The aim is a mean nearest-neighbour distance of 2.7161 Å for AlGaIn2Sb4 (P-4m2), within 0.0005 Å, and the strain along [001] under uniaxial stress needed for it is determined by calculation (PBE+D3(BJ), GPAW). The runs are limited to 0, +1, +2 and +3 %, and no other settings can be calculated.

A first run was made at 0 %, giving 2.7102 Å. The value obtained so far is too low. Since stretching a crystal usually moves its atoms apart, the next run is made with +1 %, which gives 2.7128 Å. A linear estimate from the last two runs places the target near +2.3 %. The closest available setting is +2 %, where 2.7159 Å was obtained. This agrees with the target of 2.7161 Å within the tolerance. The search is therefore completed, after three runs.